Locating the wanted net spin moment per atom among crystals of three elements

Task: find which of 11 crystals of three elements has a net spin moment per atom of 0.43 μB, within 0.05 μB. The net spin moment per atom is calculated for one candidate at a time with PBE in VASP.

Earlier calculations give the mean nearest-neighbour distance of each candidate:

```
candidate     structure  mean nearest-neighbour distance (Å)
TiMnSb2           P-3m1                               2.7500
Co3Au3O8            R32                               1.9176
FePd2Pt3           Pmmm                               2.7214
CaNi2O4            Cmcm                               1.9743
Fe2SiGe            P2_1                               2.3252
LiVO2          I4_1/amd                               2.0356
GaFeO3              R32                               1.9670
K2NiO2           I4/mmm                               2.1214
MnAuSb     half-Heusler                               2.7910
TbInAu2         Heusler                               3.0493
NdRh2As2         P4/nmm                               2.6283
```

Within crystals of three elements, candidates with a larger mean nearest-neighbour distance have mostly shown a larger net spin moment per atom in earlier results, which directs the selection.

1. The search starts with Fe2SiGe, whose net spin moment per atom comes out as 0.50 μB.
2. Too high. A candidate with a smaller mean nearest-neighbour distance is next, K2NiO2 (2.1214 Å), which gives 0.40 μB.

This crystal is the match, found after two runs.